Finding the thickness of a film with (010) faces that gives CsGeBr2Cl (Cm) a chosen band gap

This section looks for the thickness of a film with (010) faces at which CsGeBr2Cl (Cm) has a band gap of 3.5 eV. A deviation of 0.1 eV is allowed. The calculations use BLYP in Quantum ESPRESSO. The atomic positions and cells were relaxed with r2SCAN beforehand. Results can be computed for 4, 8, 12 and 16 Å, but not for any other setting.

The first run, at 16 Å, gives 2.4 eV. The first result, taken at the outermost setting, was under the target. The search can only move one way from there, so 12 Å followed, giving 2.7 eV. The last step went the right way but not far enough. The next run is therefore at 4 Å, further on. It gives 3.5 eV. The target of 3.5 eV is met within the tolerance. The search took three runs.